### How we set the volume per atom of AuBr (P4_2/ncm) by changing the strain along [100] under uniaxial stress

We wanted to find the strain along [100] under uniaxial stress at which AuBr (P4_2/ncm) had a volume per atom of 27.182 Å³, give or take 0.005 Å³. For that we ran PBE+D3(BJ) in Quantum ESPRESSO. Only the settings -2.25, -1.5, -0.75 and 0 % are admissible for the calculations.

We opened with a run at 0 %. It returned 27.218 Å³.

Since stretching a crystal usually gives it more volume, and our value was too high, we went to −0.75 % next. It came out at 27.183 Å³.

That was within the tolerance, so we stopped there.